# Searching crystals of space group P3m1 that contain sulfur for a target minimum direct gap

Among 10 crystals of space group P3m1 that contain sulfur, one with a minimum direct gap of 0.41 eV to within 0.05 eV is sought. Each candidate in turn is calculated with LDA in CP2K 2026.2. Before these calculations, the structures were relaxed with r2SCAN. The mean atomic mass of each candidate is already known and is listed below.

| candidate | mean atomic mass (u) |
|---|---|
| Mg4TeSeS2 | 45.99 |
| Cd2SeS | 83.96 |
| MgCd7Se2S6 | 72.59 |
| Mg3Se2S | 43.82 |
| MgCdS2 | 50.21 |
| MgZn7Se2S6 | 52.02 |
| Mg3Zn3TeS5 | 46.41 |
| Mg3CdTeS3 | 51.14 |
| Zn2Cd4Se5S | 83.94 |
| CdS | 72.23 |

The choice of candidates rests on earlier results for crystals of space group P3m1 that contain sulfur: in these, a higher mean atomic mass usually comes with a smaller minimum direct gap.

The first candidate is MgCdS2, whose minimum direct gap comes out as 1.63 eV.

The value exceeds the target, so the search moves to a higher mean atomic mass, taking Zn2Cd4Se5S (83.94 u). Its result is 0.39 eV.

With this result the search is complete after two runs, and this crystal is the one sought.